This report follows a search among 15 crystals of four elements. The target is a formation energy of -0.807 eV/atom within 0.100 eV/atom, and we calculate each candidate with PBEsol in VASP 6.6.1. The following table collects the mean nearest-neighbour distance of the candidates from earlier calculations.

| candidate | mean nearest-neighbour distance (Å) |
|---|---|
| YAgSeO (I4_1md) | 2.328 |
| Cs2ZnS2O6 (R-3m) | 1.875 |
| Ta4V6SiPb (P-3m1) | 2.587 |
| Al2Ni2Cu3Ag3 (Pm) | 2.537 |
| TiTa2NbC4 (P2/m) | 2.198 |
| Hg4SnTe4Se (R3m) | 2.956 |
| Hf2TiVO8 (P2) | 1.933 |
| ZrInFeCo (F-43m) | 2.672 |
| Ca3ZrSn2O9 (Cmmm) | 2.128 |
| Al3GaSbAs3 (Amm2) | 2.487 |
| In2Cu2Ag2Au3 (P3m1) | 2.701 |
| Sr5CaBi2N2 (I4/mmm) | 2.747 |
| MnAl4HgSe8 (F-43m) | 2.537 |
| MgMnCd2S4 (Pm) | 2.433 |
| YSc4In2N7 (Cm) | 2.244 |

Among crystals of four elements, a larger mean nearest-neighbour distance mostly goes with a higher formation energy, according to earlier results. The search uses this to pick candidates.

1. Our first calculation, for YAgSeO, yields a formation energy of -1.509 eV/atom.
2. The last value lies below the target, so the next candidate needs a larger mean nearest-neighbour distance. We choose Al2Ni2Cu3Ag3 (2.537 Å), which gives 0.071 eV/atom.
3. The linear estimate through the last two points is a mean nearest-neighbour distance of 2.421 Å. The nearest candidate still open is MgMnCd2S4, with 2.433 Å. The result is -0.768 eV/atom.

This crystal is the one the search looks for, so it ends here.